This memo reports a search for the biaxial strain in the (001) plane at which PbZrO3 (P4mm) has an effective hole mass of 0.535 mₑ, to within 0.004 mₑ. All runs use PBEsol in GPAW. Runs are available only at -2, -1, 0, +1 and +2 %.

At 0 %, the starting point, the result is 0.556 mₑ.

Too high. With only one point the direction is unclear, so -2 % was tried next, giving 0.517 mₑ.

From the last two points, a linear estimate places the target at about -1.1 %. The run at -1 %, the closest setting, returns 0.535 mₑ.

With 0.535 mₑ at -1 %, the target is reached in three runs.